# Matching a target band gap within crystals that contain aluminium

The question is which of 10 crystals that contain aluminium reaches a band gap of 1.8 eV, within 0.1 eV. Each candidate is calculated in turn, with HSE06@PBE in GPAW. Before these calculations, the structures had been relaxed with LDA. For every candidate, the mean atomic mass is known in advance. It is listed below.

| candidate | structure | mean atomic mass (u) |
|---|---|---|
| Al2GaInSe6 | Cm | 71 |
| Ga3AlN4 | Cm | 37 |
| Al4Cd2Se3S5 | Cm | 52 |
| AlGa3As3P | Pm | 61 |
| AlInSbP | Pm | 74 |
| Al2AsP | R3m | 40 |
| YAlGaN3 | Cm | 38 |
| GaAl3As4 | Cm | 56 |
| TaAlSi2O8 | I-4m2 | 33 |
| InAlSb2 | P-4m2 | 96 |

Earlier data on crystals that contain aluminium: mean atomic mass and band gap mostly move in opposite directions. So a higher mean atomic mass points to a smaller band gap. This guides the selection. TaAlSi2O8 is calculated first. The band gap is 6.0 eV. This is too high. The next choice is InAlSb2, whose mean atomic mass is higher, at 96 u. It gives 1.3 eV. The last result is too low, so the search moves to a lower mean atomic mass. AlInSbP (74 u) gives 0.8 eV. This step went away from the target, although the rule of thumb said otherwise. So the mean atomic mass does not explain everything. AlInSbP is set aside, and the search continues. Being too low, the result calls for a lower mean atomic mass. AlGa3As3P, with 61 u, gives 1.8 eV. This is the crystal we were looking for. No further candidate is needed.